Finding the biaxial strain in the (111) plane at which Ge (diamond) reaches a set strain normal to the plane

For Ge (diamond), the biaxial strain in the (111) plane is sought that brings the strain normal to the plane to −1.333 %, within 0.100 %, using GFN1-xTB calculations in tblite. Calculations are available only at -2, -1, +1 and +2 %.

Starting at +1 %, the value is −0.729 %. The value so far is too high. Since a crystal that is stretched in a plane usually gets thinner across it, the next run uses +2 %, which gives −1.397 %.

This matches the target within the tolerance. The search ends here, after two runs. Exactly −1.333 % would follow at about +1.90 %, by interpolation between the runs.